## GeSnO4 (Cmmm): setting the maximum zone-centre phonon frequency without LO shift by strain along [010] under uniaxial stress

Target: a maximum zone-centre phonon frequency without LO shift of 749.12 cm⁻¹ for GeSnO4 (Cmmm), within 2.00 cm⁻¹. The setting varied is strain along [010] under uniaxial stress, and each run uses PBEsol in VASP. Calculations are restricted to -1.2, 0, +1.2 and +2.4 %, with no values in between.

The search starts at 0 %, which gives 773.52 cm⁻¹. As the value is too high and the direction is not yet known, the next run is at -1.2 %. It yields 789.57 cm⁻¹.

Since the step went the wrong way, +1.2 % is tried next. It gives 760.46 cm⁻¹. The straight line through the two most recent runs meets the target at about +2.1 %. At +2.4 %, the nearest setting, the result is 750.03 cm⁻¹. That is close enough to 749.12 cm⁻¹, and the search finishes here.